Task: find the biaxial strain in the (0001) plane at which the volume per atom of Ag (hcp) reaches 17.552 Å³ within 0.020 Å³, using r2SCAN calculations in the unnamed plane-wave code. The search is restricted to the settings -0.5, 0, +0.5 and +1 %.

A first run at 0 % yields 17.345 Å³. Stretching a crystal usually gives it more volume. With the value too low, the search moves to +0.5 %, which gives 17.445 Å³. A straight line through the last two runs reaches the target near +1.03 %. The nearest available setting, +1 %, gives 17.548 Å³. This is within the tolerance of the target, so the search ends.